PBEsol calculations in VASP, one candidate at a time, are used to find which of 9 crystals of space group P6_3/mmc has a mean nearest-neighbour distance of 2.3699 Å to within 0.0300 Å. Already available for all candidates is the mean atomic mass:

\begin{tabular}{lr}
\hline
candidate & mean atomic mass (u) \\
\hline
LiSe & 43.0 \\
LiBC & 9.9 \\
BaTaTe3 & 140.2 \\
NbS & 62.5 \\
KLiS2 & 27.5 \\
Sr & 87.6 \\
MnCrGe & 59.9 \\
LaRu3SiGe & 90.5 \\
Na2MgPb & 69.4 \\
\hline
\end{tabular}

For crystals of space group P6_3/mmc, earlier results link mean atomic mass and mean nearest-neighbour distance: where the mean atomic mass is higher, the mean nearest-neighbour distance is mostly larger as well. This sets the order of the search.

Run 1, BaTaTe3: 2.9801 Å. Too high, so a crystal with a lower mean atomic mass is next: LaRu3SiGe (mean atomic mass 90.5 u). It gives 2.5852 Å. A straight line through the last two results puts the target at a mean atomic mass of about 63.4 u. Nearest remaining: NbS (62.5 u), which gives 2.3871 Å. That is within the tolerance around the target of 2.3699 Å, so this crystal is the answer. The search took three runs.